# Finding a crystal with a given change in volume per atom among point defects in crystals that contain arsenic

Among 10 point defects in crystals that contain arsenic, we look for one whose change in volume per atom equals 0.89 % to within 0.08 %. The change in volume per atom is calculated with PBEsol in VASP 6.6.1, one candidate after another. Each candidate's distance to the site's neighbours is already available from earlier calculations, and the table below sets these values out.

\begin{tabular}{lrrr}
\hline
candidate & crystal structure & defect & mean distance to neighbours (Å) \\
\hline
ZnSiAsP & Cc & Al-doped, cell of 32 atoms & 2.387 \\
Al2AsPO8 & I-4 & Hg-doped, cell of 24 atoms & 2.145 \\
AlIn3AsP3 & P3m1 & 16.7\% Si & 2.579 \\
AlInSbAs & Pmm2 & Cd-doped, cell of 32 atoms & 2.696 \\
Al3Ga2As5 & R3m & In-doped, cell of 30 atoms & 2.601 \\
SrAl2InAs & P3m1 & Pb-doped, cell of 30 atoms & 2.863 \\
AlGa2As2P & I-4m2 & Zn-doped, cell of 30 atoms & 2.416 \\
AlIn2As3 & I-4m2 & 6.67\% Te & 2.807 \\
Al6As5P & Cm & Zn-doped, cell of 36 atoms & 2.426 \\
K3Ag3As2 & R-3m & S-doped, cell of 32 atoms & 2.463 \\
\hline
\end{tabular}

For point defects in crystals that contain arsenic, earlier results suggest that the distance to the site's neighbours and the change in volume per atom tend to rise together: a larger distance to the site's neighbours mostly comes with a larger change in volume per atom. This helps us choose among the candidates.

Beginning with S-doped K3Ag3As2, we find a change in volume per atom of -0.89 %.

Since the value is too low, the search turns to a larger distance to the site's neighbours, choosing Pb-doped SrAl2InAs (2.863 Å). It gives 1.75 %.

A linear estimate from the last two results places the target near a distance to the site's neighbours of 2.733 Å. Among those left, Cd-doped AlInSbAs comes closest with 2.696 Å, and the calculation gives 0.87 %.

The result lies close enough to the target of 0.89 %, and this crystal is therefore the one sought.